The task is to find, among 11 films that contain oxygen, a crystal with a band gap of 1.837 eV, within 0.100 eV. Candidates are calculated one at a time with PBE in Quantum ESPRESSO. For each candidate, the mean nearest-neighbour distance from previous calculations is given in the table below.

\begin{tabular}{lrrr}
\hline
candidate & crystal structure & film & mean nearest-neighbour distance (Å) \\
\hline
LiTaO3(11-20) & R-3 & 10.5 Å & 1.9186 \\
Ba2CaOsO6(110) & Fm-3m & 11.9 Å & 2.1367 \\
In2O3(0001) & – & 10 Å, In at the surface & 2.0974 \\
TiO2(100) & I4\_1/amd & 7.6 Å & 1.8631 \\
TaWO4(010) & Cmmm & 7.1 Å & 1.9718 \\
LiAlO2(11-20) & R-3m & 4.2 Å & 1.8660 \\
Bi4PClO4(010) & C2/m & 7.8 Å & 2.2851 \\
RuO2(001) & rutile & 7.8 Å & 1.8975 \\
CaSnO3(001) & Pnma & 5.6 Å & 2.0793 \\
MgZn4CdO6(010) & Cm & 10.0 Å & 1.9674 \\
CaTi2O5(010) & Pmmn & 17.6 Å & 1.8834 \\
\hline
\end{tabular}

In earlier results for films that contain oxygen, the band gap is mostly smaller when the mean nearest-neighbour distance is larger. This relation is used to select the next candidate.

The search starts with In2O3(0001), which gives 1.361 eV.

This is below the target, so the next candidate has a smaller mean nearest-neighbour distance: CaSnO3(001), with a mean nearest-neighbour distance of 2.0793 Å. It gives 1.845 eV.

This crystal therefore meets the criterion, and the search stops after two runs.